Goal: a maximum zone-centre phonon frequency without LO shift of 1163.07 cm⁻¹ for SrGaSiH (P3m1), within 4.00 cm⁻¹, by adjusting the biaxial strain in the (10-10) plane. Calculations: PET-MAD-S 1.6+D3(BJ), UPET. I have -2.4, -1.2, 0, +1.2 and +2.4 % to choose from when setting up runs, and nothing in between.

The first run, at 0 %, gives 1122.78 cm⁻¹.

That is too low, and one run does not show which way to go, so I tried -1.2 %. It gives 1139.64 cm⁻¹.

A straight line through the last two runs reaches the target at about -2.9 %. The nearest setting available is -2.4 %, which gives 1160.93 cm⁻¹.

The target of 1163.07 cm⁻¹ is met within the tolerance, and the search stops.